### Finding the share of Na replaced by Li that gives NaRhO2 (R-3m) a chosen density

The goal is the share of Na replaced by Li at which NaRhO2 (R-3m) has a density of 5.97 g/cm³, to within 0.01 g/cm³. Each run uses SevenNet-l3i5 in SevenNet 0.13.0. Runs are possible only at 0, 33.3, 66.7 and 100 %.

Start at 33.3 %. This gives 5.83 g/cm³. That is too low. One run does not show which way to go, so we try 66.7 %. This gives 5.87 g/cm³. The direction was right, the step too small. Next is 100 %, which gives 5.97 g/cm³. The target is 5.97 g/cm³, and this result lies within the tolerance. We stop here.